# Matching a wanted electron affinity among films with (001) faces

Which of 8 films with (001) faces has an electron affinity of 6.03 eV, within 0.09 eV? To answer this, the candidates are calculated one at a time with PBE+D3(BJ) in CP2K. The geometry of each crystal was relaxed beforehand, using PBEsol.

Below, the band gap of each candidate is given. All values stem from earlier calculations.

```json
[
  {"candidate": "SiGeO4(001)", "crystal structure": "P2_1/c", "film": "9.4 Å", "band gap (eV)": 2.520},
  {"candidate": "Sr4H7Br(001)", "crystal structure": "–", "film": "14 Å, Br at the surface", "band gap (eV)": 3.270},
  {"candidate": "LuGaO3(001)", "crystal structure": "C2/m", "film": "11.9 Å", "band gap (eV)": 1.676},
  {"candidate": "SrH2(001)", "crystal structure": "–", "film": "14 Å, H at the surface", "band gap (eV)": 3.023},
  {"candidate": "Al2O3(001)", "crystal structure": "C2/m", "film": "10.9 Å", "band gap (eV)": 2.816},
  {"candidate": "Mg3Zn2O5(001)", "crystal structure": "Immm", "film": "22.5 Å", "band gap (eV)": 1.404},
  {"candidate": "Ge2SnO6(001)", "crystal structure": "C2/c", "film": "8.0 Å", "band gap (eV)": 0.982},
  {"candidate": "Cd2P3I(001)", "crystal structure": "C2/c", "film": "3.7 Å", "band gap (eV)": 1.298}
]
```

Among films with (001) faces, the band gap and the electron affinity mostly move in opposite directions. So a larger band gap points to a smaller electron affinity. This guides the next choice. First, LuGaO3(001) is calculated. The result is 4.79 eV. The result is too low. The next candidate is Ge2SnO6(001), with a smaller band gap of 0.982 eV. It gives 6.07 eV. This crystal is the one sought. The search took two runs.